**Target mean nearest-neighbour distance of InCuGeSe4 (I-4): determination of the biaxial strain in the (001) plane**

The biaxial strain in the (001) plane is sought at which InCuGeSe4 (I-4) has a mean nearest-neighbour distance of 2.4301 Å within 0.0004 Å. Each run is a SevenNet-0+D3(BJ) calculation in SevenNet 0.13.0. Runs can be performed at -2, -1, 0, +1 and +2 % and at no other setting.

At −2 %, the first result is 2.4281 Å.

The current value is too low. It is known that stretching a crystal usually moves its atoms apart, so the search moves to −1 % and obtains 2.4303 Å. This meets the target within the tolerance, and no further runs are needed.